Biaxial strain in the (0001) plane as a control on the band gap of Sc2GaInO6 (R3)

For Sc2GaInO6 (R3), the goal is a band gap of 3.303 eV within 0.007 eV, and the biaxial strain in the (0001) plane that gives it is sought through PBEsol calculations in VASP 6.6.1. Runs are possible at -3.6, -2.4, -1.2 and 0 % only, so the answer has to be one of these settings.

At -3.6 %, the first run yields 3.371 eV.

A value above the target came from the very first run, which used an extreme setting. Only the settings on the opposite side are left, and -1.2 % is tried next, giving 3.304 eV.

With this value inside the tolerance, the search stops after two runs.